A target work function among films with (100) faces that contain sulfur

Task: find, among 11 films with (100) faces that contain sulfur, a crystal whose work function is 4.1 eV (tolerance 0.1 eV). Method: PBEsol, program: VASP 6.6.1, one candidate per run.

Earlier calculations give the mean nearest-neighbour distance for each candidate, as listed below.

```
candidate,crystal structure,film,mean nearest-neighbour distance (Å)
Ta3W3S2O10(100),–,"10 Å, S at the surface",2.0431
Sn4SO7(100),–,"11 Å, S at the surface",2.1000
Mo3Si3S2O10(100),–,"10 Å, S at the surface",1.8627
Ru2SO3(100),–,"9 Å, S at the surface",1.9697
ZrSiS(100),P4/nmm,8.8 Å,2.5497
Ti2GaSeS2(100),C2,3.5 Å,2.4399
Ti3SO5(100),–,"14 Å, S at the surface",1.9594
Bi2SO2(100),I4/mmm,5.7 Å,2.3633
W2SO3(100),–,"10 Å, S at the surface",1.9992
BaNiS2(100),P4/nmm,4.3 Å,2.3842
KMnCuS2(100),I-4m2,5.8 Å,2.4191
```

Among films with (100) faces that contain sulfur, a larger mean nearest-neighbour distance has mostly gone with a smaller work function in earlier results. The search uses this as a guide.

KMnCuS2(100) is calculated first and gives 3.8 eV. The last result is too low, so the next candidate has a smaller mean nearest-neighbour distance: Bi2SO2(100), with 2.3633 Å. It gives 4.3 eV. Linear estimate: mean nearest-neighbour distance about 2.3856 Å. Nearest remaining candidate: BaNiS2(100), 2.3842 Å. Result: 4.0 eV. This crystal meets the target 4.1 eV within the tolerance, so it is the one sought. The search ends after three runs.